At which biaxial strain in the (001) plane does the volume per atom of Sc3InN4 (Cmmm) reach 11.527 Å³, within 0.040 Å³? I answered this with PBEsol calculations in VASP. The only settings available for runs are -2.4, -1.2, 0, +1.2 and +2.4 %.

At +2.4 % the result is 11.978 Å³.

The result so far is too high. Since stretching a crystal usually gives it more volume, I moved to 0 %, which gives 11.550 Å³. That is within the tolerance, so the search ends here.